What biaxial strain in the (100) plane brings the volume per atom of Ti2PtIrSi4 (Pm) to 14.05 Å³? We accept anything within 0.04 Å³ and find it with LDA calculations in VASP 6.6.1. The list of possible settings is short: -3, -1.5, 0, +1.5 and +3 %. Nothing outside that list can be run.

The first run is at +3 %, and it gives 14.30 Å³.

Here the physics tells us where to go: stretching a crystal usually gives it more volume. Our value is too high, so we step to +1.5 % and get 14.06 Å³. That falls within the tolerance, so we are done.